The question was at which pressure the volume per atom of KLiI2O8 (R-3m) reaches 13.2 Å³, within 0.1 Å³. I answered it with PBEsol calculations in VASP. The setup allows runs at 0, 2.5, 5 and 7.5 GPa, but not at any other setting.

The first run, at 0 GPa, gave 16.0 Å³. With the current value too high, and given that pressure lowers the volume per atom, the sensible next step was 5 GPa. It produced 13.7 Å³. That went the right way but not far enough, so I went further, to 7.5 GPa. It gave 13.2 Å³. Since that falls inside the tolerance, no further runs were needed. In total it took three runs.